Here the task is to pick, out of 13 silicon-doped crystals, one whose substitution energy is 0.996 eV, within 0.100 eV. Each candidate is run separately with LDA in VASP.

For each candidate, the change in volume per atom is available from earlier calculations:

```
candidate   crystal structure                                                                defect  change in volume (%)
Ga3AlN4                  P3m1                                            Si-doped, cell of 32 atoms                   5.3
Mg2SnPCl3              P4/mmm                                            Si-doped, cell of 28 atoms                   0.6
B2PN                      R3m                                            Si-doped, cell of 28 atoms                   0.0
Al3GaO6                    R3                                            Si-doped, cell of 40 atoms                   1.1
Al4InSbAs4               Imm2                                            Si-doped, cell of 30 atoms                  -0.2
Ge3Sn                     R3m  Si-doped, +0.5% biaxial strain in the (0001) plane, cell of 28 atoms                  -0.3
Hf2InC               P6_3/mmc                                            Si-doped, cell of 32 atoms                   3.0
ScAl2GaO6                  R3                                            Si-doped, cell of 40 atoms                  -0.7
CeOs4P12                 Im-3                                            Si-doped, cell of 34 atoms                   0.3
InIrBi           half-Heusler                                            Si-doped, cell of 24 atoms                  -2.2
TiNbAl2Ru4             P4/mmm                                            Si-doped, cell of 32 atoms                  -0.4
In2SbP                   P3m1  Si-doped, +0.5% biaxial strain in the (0001) plane, cell of 36 atoms                  -0.4
GaInN2                   P3m1                                            Si-doped, cell of 36 atoms                  -2.5
```

To pick the next candidate, it helps that earlier results for silicon-doped crystals show the substitution energy mostly rising with the change in volume per atom: a larger change in volume per atom tends to mean a higher substitution energy.

Starting with Si-doped TiNbAl2Ru4, the result is -0.569 eV.

The value falls short, so the choice falls on Si-doped Al3GaO6, which has a larger change in volume per atom of 1.1 %. It gives 1.584 eV.

A straight line through the last two results puts the target at a change in volume per atom of about 0.7 %. Of those left, Si-doped Mg2SnPCl3 comes nearest (0.6 %), and it gives 0.911 eV.

It falls within the tolerance, so the crystal has been found.